I am searching for the share of O replaced by Se that brings the gap between filled and empty levels of LiNbO2 (P6_3/mmc) to 2.351 eV, within 0.030 eV. Each run is an HSE06 calculation in the unnamed code. Runs are possible at 0, 2.78, 6.25 and 25 % and at no other setting.

The first run, at 6.25 %, gives 2.101 eV.

The value is below the target. To find out which way to move, I ran 0 %, which gives 2.443 eV.

A straight line through the last two runs reaches the target at about 1.7 %. The nearest setting available is 2.78 %, which gives 2.366 eV.

Good enough: the result is within tolerance, and I made three runs in total.